The search covers 13 crystals that contain silver. For each candidate, Quantum ESPRESSO calculates the formation energy with PBEsol. The target is -0.7709 eV/atom, with a tolerance of 0.0700 eV/atom. The search uses the known mean atomic mass of each candidate, given below.

```json
[
  {"candidate": "Zn3AgSbO6", "structure": "R-3c", "mean atomic mass (u)": 47},
  {"candidate": "Ni2CuAg3Sn2", "structure": "P-4m2", "mean atomic mass (u)": 93},
  {"candidate": "SrFeAgO3", "structure": "P2/m", "mean atomic mass (u)": 50},
  {"candidate": "Li3AgH4F8", "structure": "R-3m", "mean atomic mass (u)": 18},
  {"candidate": "Ag3As", "structure": "P6_3/mmc", "mean atomic mass (u)": 100},
  {"candidate": "V3Ag", "structure": "Cu3Au type", "mean atomic mass (u)": 65},
  {"candidate": "Cd2FeAgO4", "structure": "P2/m", "mean atomic mass (u)": 57},
  {"candidate": "AlAgRe2", "structure": "P4/mmm", "mean atomic mass (u)": 127},
  {"candidate": "GaAgSO", "structure": "P3m1", "mean atomic mass (u)": 56},
  {"candidate": "CoAg2Sn", "structure": "Heusler", "mean atomic mass (u)": 98},
  {"candidate": "AgBiTe2", "structure": "R-3m", "mean atomic mass (u)": 143},
  {"candidate": "AlAgSe2", "structure": "I-42d", "mean atomic mass (u)": 73},
  {"candidate": "Hf4CuAg", "structure": "C2/m", "mean atomic mass (u)": 148}
]
```

In earlier results for crystals that contain silver, the mean atomic mass and the formation energy mostly rise together. Candidates with a higher mean atomic mass are therefore expected to have a higher formation energy. This guides the choice.

1. Li3AgH4F8 is calculated first. It gives -2.0727 eV/atom.
2. The value is too low. Ni2CuAg3Sn2 is calculated next, because its mean atomic mass of 93 u is higher. The result is 0.0074 eV/atom.
3. A straight line through the last two results puts the target at a mean atomic mass of about 65 u. Among the remaining candidates, V3Ag comes nearest, at 65 u. It gives 0.3438 eV/atom.
4. V3Ag breaks the expected tendency. Its result is further from the target than before. The mean atomic mass is therefore not the only factor. Since the value is too high, the next crystal needs a lower mean atomic mass. Zn3AgSbO6 has a mean atomic mass of 47 u. Its calculated value is -1.0857 eV/atom.
5. From the two latest results, a linear estimate puts the target at a mean atomic mass of 51 u. The next candidate is SrFeAgO3, whose mean atomic mass is 50 u. The calculation gives -1.4901 eV/atom.
6. The rule of thumb fails for SrFeAgO3, whose result moved away from the target. This shows that the mean atomic mass does not explain everything. The search proceeds. Since the value is too low, the next crystal needs a higher mean atomic mass. Cd2FeAgO4 has a mean atomic mass of 57 u. Its calculated value is -0.7899 eV/atom.

This is the crystal the search was looking for. It was found after six runs.